We looked for the biaxial strain in the (100) plane at which the density of HfNbC2 (P4/mmm) comes to 10.51 g/cm³, give or take 0.02 g/cm³. All runs were done with r2SCAN in VASP 6.6.1. Keep in mind that results exist only at -1.6, -0.8, 0, +0.8 and +1.6 %.

Starting at 0 %, we get 10.40 g/cm³. The value so far is too low. Since stretching a crystal usually lowers its density, the next setting to try is −1.6 %, which gives 10.64 g/cm³. Drawing a straight line through the last two results puts the target near −0.73 %. The nearest setting we can use is −0.8 %, with a result of 10.52 g/cm³. That result is within the tolerance, which ends the search.